The strain normal to the plane of Si7Sn (P-43m) depends on the biaxial strain in the (001) plane. The setting at which it reaches -0.7 %, within 0.1 %, is located here by calculations with PBE in VASP. The available settings are restricted to -1, -0.5, +0.5 and +1 %, and no intermediate values can be computed.

The first run, at -1 %, gives 0.8 %.

The next run uses +0.5 % and gives -0.4 %. This setting was chosen because the value so far was too high, and a crystal that is stretched in a plane usually gets thinner across it.

Drawing a straight line through the two most recent results, one expects the target at roughly +0.87 %. At +1 %, the nearest setting to this, the value is -0.8 %.

This value lies within the tolerance, so no further runs are needed.